Finding the right change in volume per atom among indium-doped crystals that contain oxygen

The goal was to find, among 13 indium-doped crystals that contain oxygen, a crystal with a change in volume per atom of 2.889 %, give or take 0.200 %. Candidates were calculated one by one with MACE-MPA-0 in MACE.

The distance to the site's neighbours of the candidates had been calculated before, and the values appear in the table below.

```
candidate   crystal structure                                                              defect  mean distance to neighbours (Å)
HfSnO4                   Cmmm   In-doped, +3% biaxial strain in the (001) plane, cell of 24 atoms                            2.200
HfSiGe2O8                Pmmm                                          In-doped, cell of 36 atoms                            2.133
GePbB2O6                  R-3                                          In-doped, cell of 40 atoms                            2.384
NiO                 rock salt                                          In-doped, cell of 32 atoms                            2.175
HfTi3O8                  C222                                          In-doped, cell of 36 atoms                            2.147
MgZnO2                   R-3m  In-doped, +1% biaxial strain in the (0001) plane, cell of 28 atoms                            2.210
MgZnSn2O6                  R3                                          In-doped, cell of 40 atoms                            2.211
Ba3Zr2HfO9              P-3m1                                          In-doped, cell of 30 atoms                            2.986
Ba2ZrNbO6              P4/mmm                                          In-doped, cell of 40 atoms                            3.057
Hf2SiGeO8                 I-4                                          In-doped, cell of 24 atoms                            2.313
LaNbSi2O8               I-4m2                                          In-doped, cell of 48 atoms                            2.054
MgMoO4                   C2/m                                          In-doped, cell of 24 atoms                            2.181
LuAl3O6                    R3                                          In-doped, cell of 40 atoms                            2.201
```

This rule held for indium-doped crystals that contain oxygen in earlier results: those with a larger distance to the site's neighbours mostly had a smaller change in volume per atom. It shaped the order of the search.

First came In-doped MgZnSn2O6, and its change in volume per atom turned out to be 0.457 %.

Too low, and the search moved to a smaller distance to the site's neighbours, choosing In-doped LaNbSi2O8 (2.054 Å), which gave 2.762 %.

With that result, the search had found its crystal after two runs.